Which of 12 crystals that contain chromium has a degree of spin polarisation near the Fermi level of 96.94 %, within 4.00 %? The degree of spin polarisation near the Fermi level is calculated with PBEsol in CP2K 2026.2, one candidate at a time. The calculations use structures relaxed previously with PBE. For all candidates, the mean atomic mass is known in advance:

```
candidate  structure  mean atomic mass (u)
CrSi2       fluorite                  36.1
MnCrTe2          R3m                  90.5
CrMoN2          R-3m                  44.0
HfTa2CrN4       P3m1                  81.1
Nb4CrCN4         R3m                  49.2
HfTiCrN3        P3m1                  53.4
LaCrGe3     P6_3/mmc                  81.8
CrCoSi2         P2_1                  41.8
TiTa2CrN4       P3m1                  64.7
Nb3Cr2N5        C2/m                  45.3
Zn2CrTe3        Imm2                  94.3
TaCrN2         P-6m2                  65.2
```

Earlier results for crystals that contain chromium show that those with a higher mean atomic mass mostly have a higher degree of spin polarisation near the Fermi level. This guides the choice of candidates.

The calculation for CrMoN2, the first candidate, yields 39.96 %.

Too low, so next comes a crystal with a higher mean atomic mass: HfTa2CrN4, at 81.1 u. It gives 15.36 %.

HfTa2CrN4 gives a result further from the target than its mean atomic mass would suggest. The mean atomic mass is not all that counts, and the search goes on. Since that is too low, Zn2CrTe3, with a higher mean atomic mass of 94.3 u, is next. Result: 100.00 %.

That is the crystal sought. Search complete after three runs.